For 12 crystals with the cubic perovskite structure, the lattice parameter a is computed one by one with PET-OMat-S using UPET, until a value of 6.22 Å within 0.07 Å is found.

Each candidate is listed with its mean atomic mass, which is known beforehand.

| candidate | mean atomic mass (u) |
|---|---|
| LuFeTe3 | 122.72 |
| LaAlO3 | 42.78 |
| AlBiO3 | 56.79 |
| SrHfO3 | 62.82 |
| LaCrO3 | 47.78 |
| KSnI3 | 107.70 |
| SrGeO3 | 41.65 |
| LaLuO3 | 72.38 |
| CsGeBr3 | 89.05 |
| RbCuF3 | 41.20 |
| CuPbH3 | 54.75 |
| MnTlF3 | 63.26 |

Earlier results for crystals with the cubic perovskite structure show that a higher mean atomic mass mostly goes with a larger lattice parameter a. This is used to guide the choice of candidates. The first crystal calculated is AlBiO3, with a lattice parameter a of 3.79 Å. Since the result is too low, a higher mean atomic mass is required. The candidate KSnI3 (107.70 u) gives 6.26 Å. This is the crystal that was sought, and the search ends after two runs.